## Searching among crystals that contain molybdenum for a given formation energy

There are 14 crystals that contain molybdenum to choose from. We want one whose formation energy is -0.60 eV/atom, within 0.06 eV/atom, and we calculate one candidate at a time with PET-MAD-S 1.6 in UPET. The volume per atom of each candidate has been calculated before. These results are collected below.

\begin{tabular}{lrr}
\hline
candidate & structure & volume per atom (Å³) \\
\hline
MoGe2 & Pnma & 15.590 \\
HfNbMo2 & P2/m & 17.476 \\
Ta4WMoC2N4 & Cm & 11.369 \\
WMo & Cmmm & 15.890 \\
TaMoCN & R3m & 10.778 \\
HfTi2MoN4 & I-4m2 & 10.187 \\
Al5CuMo2 & P4/mmm & 14.490 \\
WMoC2 & R-3m & 10.393 \\
NbMoN2 & Pnnm & 10.420 \\
Ta3MoC4 & Pmmm & 10.903 \\
TiMoN2 & Pnnm & 9.939 \\
Ti4MoN5 & C2/m & 9.595 \\
Mo3N2 & R-3m & 11.221 \\
PtMo3 & Pm-3n & 15.505 \\
\hline
\end{tabular}

Among crystals that contain molybdenum, a larger volume per atom has mostly gone with a higher formation energy in earlier results. This helps us decide which candidate to try.

The search opens with Mo3N2, whose formation energy turns out to be -0.20 eV/atom. Too high. To bring the value down, we move to a smaller volume per atom. The next candidate is Ti4MoN5 with 9.595 Å³, and it gives -1.67 eV/atom. The last two results define a straight line. It reaches the target at a volume per atom of roughly 10.779 Å³, so we take TaMoCN, with 10.778 Å³. The result is -0.60 eV/atom. That value is near enough to the target, and we stop here with this crystal.